At which biaxial strain in the (0001) plane does the band gap of Al2SeS (P-6m2) come to 1.861 eV, within 0.009 eV? We run HSE06 calculations in PySCF 2.15.1 to find out. A relaxation with PBE+D3(BJ) provides the crystal structures for these calculations. At present the workflow accepts just the settings -2.25, -1.5, -0.75 and 0 %.

We start at 0 % and get 1.843 eV.

At the outermost setting the first run gives a value that is too low. The remaining candidates all lie on one side, and the next run, with -0.75 %, gives 1.889 eV. The search ends without a match. Settings -0.75 % and 0 % are neighbours and enclose 1.861 eV, yet both miss the tolerance. Of the two, 0 % gives the closer value, 1.843 eV, and a linear estimate places the target near -0.29 %.